Mean nearest-neighbour distance of NaS (P-62m) as a function of strain along [1-100] under uniaxial stress

For NaS (P-62m), which strain along [1-100] under uniaxial stress gives a mean nearest-neighbour distance of 2.518 Å within 0.001 Å? Calculations with PBE in GPAW decide. Given: calculations can be carried out at -3, -2, -1 and 0 % and at no intermediate or further setting.

Run 1 (0 %): 2.527 Å. Result so far: too high. Known relation: stretching a crystal usually moves its atoms apart. Next setting accordingly: -2 %. Value: 2.518 Å. That meets the target of 2.518 Å within the tolerance, so no further run is needed.